Which of the crystals that contain yttrium reaches the wanted maximum zone-centre phonon frequency without LO shift

Among 11 crystals that contain yttrium, the aim is to find a crystal with a maximum zone-centre phonon frequency without LO shift of 859.6 cm⁻¹, within 20.0 cm⁻¹. Each candidate is calculated in turn, using SevenNet-l3i5 in SevenNet. For each candidate, the volume per atom is known from previous calculations. The values are as follows.

| candidate | structure | volume per atom (Å³) |
|---|---|---|
| BaYO3 | Imma | 17.38 |
| YInSi2O7 | C2 | 12.86 |
| Y6Al2N | Fm-3m | 24.27 |
| LaYAl2O6 | Fm-3m | 10.70 |
| Y2AlRe2Sb | Amm2 | 21.29 |
| LaYTa2O8 | C2 | 13.35 |
| YTi2Al3O9 | Cmmm | 9.95 |
| Y3Sc2AlN6 | P2/m | 12.75 |
| LaYAl2O6 | Pm | 12.65 |
| CaYAsS | P4/mmm | 24.07 |
| LaYSc2O6 | Cm | 13.61 |

Earlier results for crystals that contain yttrium indicate that a larger volume per atom mostly goes with a lower maximum zone-centre phonon frequency without LO shift, and the workflow uses this to choose among the candidates.

The first candidate is LaYAl2O6 (Fm-3m), whose maximum zone-centre phonon frequency without LO shift comes out as 770.3 cm⁻¹. With the last result too low, YTi2Al3O9 is chosen next for its smaller volume per atom of 9.95 Å³. Its calculation gives 864.3 cm⁻¹. Since the result lies within the tolerance around the target of 859.6 cm⁻¹, this crystal is the one sought, and the search is complete.